Among 11 crystals of space group Imm2, the workflow searches for one with a minimum optical phonon frequency of 95.90 cm⁻¹ within 4.00 cm⁻¹. The minimum optical phonon frequency is obtained from PET-OMat-S calculations in UPET, one candidate at a time.

Previous calculations have determined the bulk modulus of each candidate. These values are collected in the table below.

| candidate | bulk modulus (GPa) |
|---|---|
| AlIn2As2N | 73 |
| GeSn3C2 | 81 |
| ZrHfTi3N5 | 254 |
| TaNbCrC3 | 268 |
| Ta5VC3N3 | 281 |
| TiNb3N4 | 300 |
| Ta5NbC3N3 | 286 |
| AlGa4Sb5 | 47 |
| Al7As2P3N2 | 94 |
| CoNiPtSi6 | 163 |
| CuAuSn2 | 75 |

In earlier results for crystals of space group Imm2, the minimum optical phonon frequency mostly rises with the bulk modulus, so that a higher bulk modulus goes with a higher minimum optical phonon frequency. The candidates are chosen accordingly.

The first crystal to be calculated is AlGa4Sb5, and the result is 48.22 cm⁻¹.

To bring the value up, the next candidate should have a higher bulk modulus. The choice is CoNiPtSi6, at 163 GPa, which gives 95.07 cm⁻¹.

That meets the target of 95.90 cm⁻¹ within the tolerance, and the search stops after two runs.